The question here is at which biaxial strain in the (11-20) plane the strain normal to the plane of GaInN2 (P3m1) reaches 2.3 %, within 0.3 %. Calculations with PBEsol in VASP are used to answer it. Calculations are available only at the following settings: -3, -1.5, +1.5 and +3 %.

The first run, at +1.5 %, gives -1.1 %. With the result too low, we can rely on a simple physical fact: a crystal that is stretched in a plane usually gets thinner across it. The setting that this suggests next is -3 %, and it gives 2.8 %.

The target lies between the results at -3 % and +1.5 %, so we try -1.5 %, which lies between them. It gives 1.3 %. Between -3 % and -1.5 % the result passes through 2.3 %, but no available setting lies close enough to it. The best we can offer is -3 %, which gives 2.8 %. If the results change linearly between the two settings, the target would be met at about -2.5 %.

For reference, all of the runs discussed so far are collected in the following table in the order in which they were made.

\begin{tabular}{lr}
\hline
strain (\%) & normal strain (\%) \\
\hline
1.5 & -1.1 \\
-3 & 2.8 \\
-1.5 & 1.3 \\
\hline
\end{tabular}